### Finding a crystal with the wanted effective hole mass among single layers

We look for a crystal with an effective hole mass of 0.843 mₑ, give or take 0.040 mₑ, among 11 single layers. The effective hole mass is computed for one candidate after another, with PBEsol in FLEUR. The geometries come from an earlier relaxation with PBE. Below is the minimum direct gap of each candidate, as found in earlier calculations.

```
candidate  minimum direct gap (eV)
PtTe2                          1.0
ZrHf2TiS8                      0.6
ZnCl2                          4.4
AsI3                           2.3
ZrSe2                          1.1
GaN                            2.5
HfTiS4                         0.4
ZrSeS                          1.2
MgCl2                          5.9
AlN                            3.7
ScSnSbTe4                      0.6
```

Among single layers, a larger minimum direct gap has mostly gone with a larger effective hole mass in earlier results. We use that to guide the choice. The search begins with ZrSe2. Its effective hole mass is 0.172 mₑ. Too low a value calls for a larger minimum direct gap. The candidate AlN, with 3.7 eV, is calculated next and gives 1.484 mₑ. The value lies above the target, and ZrSeS, whose minimum direct gap of 1.2 eV is smaller, is tried next. The result is 0.202 mₑ. A straight line through the last two results puts the target at a minimum direct gap of about 2.5 eV. Of the candidates left, GaN comes nearest (2.5 eV), and it gives 1.213 mₑ. A linear estimate based on the last two results gives a minimum direct gap of roughly 2.0 eV. Among those left, AsI3 is closest at 2.3 eV. Its result is 0.848 mₑ. This crystal meets the requirement, which finishes the search after five runs.